Among 13 crystals that contain zinc, we seek one with an entropy at 298 K of 36 J/(K·mol of atoms) within 1 J/(K·mol of atoms). The calculations use PBEsol as implemented in VASP, one candidate at a time. The mean atomic mass is already known for every candidate, as listed below.

| candidate | mean atomic mass (u) |
|---|---|
| RbZnF3 (cubic perovskite) | 41.57 |
| Zn2CdTeS2 (P3m1) | 72.48 |
| ZnBe2Cu3 (P-3m1) | 45.67 |
| ZnAu (CsCl type) | 131.18 |
| Li2ZnSnS4 (I-42m) | 40.78 |
| SrZn2N2 (P-3m1) | 49.28 |
| K4ZnAs2 (R-3m) | 53.09 |
| Y2ZnHg (Heusler) | 110.95 |
| ZnSiAs2 (I-42d) | 60.83 |
| CaZn5 (P6/mmm) | 61.16 |
| ZrZnAg2 (Heusler) | 93.09 |
| ZnCdTeSe (P3m1) | 96.09 |
| Mg3ZnF8 (Immm) | 24.19 |

In earlier results for crystals that contain zinc, a higher mean atomic mass usually accompanies a higher entropy at 298 K. Candidates are chosen with this in mind. The first candidate is SrZn2N2. Its entropy at 298 K comes out as 25 J/(K·mol of atoms). The result undershoots. A higher mean atomic mass should help, so we take ZrZnAg2 (93.09 u). It returns 42 J/(K·mol of atoms). By a linear estimate, the target corresponds to a mean atomic mass of about 77.63 u. Zn2CdTeS2, at 72.48 u, is the nearest remaining choice. It yields 36 J/(K·mol of atoms). It matches 36 J/(K·mol of atoms) within the tolerance. The search ends after three runs.